Using UPET 0.3.1 with PET-OMAD-S, we search for the strain along [11-20] under uniaxial stress at which the volume per atom of Li5In4 (P-3m1) equals 18.904 Å³, allowing 0.010 Å³. Runs can be performed at 0, +0.8, +1.6 and +2.4 %, but not at any intermediate setting.

We start at 0 %, which gives 18.834 Å³. The value we have is too low, and stretching a crystal usually gives it more volume. This places the next run at +1.6 %, which returns 18.971 Å³. The last two runs suggest, on a straight line, a setting of about +0.82 %. We use +0.8 % and get 18.906 Å³. This is within the tolerance, so the search ends here after three runs.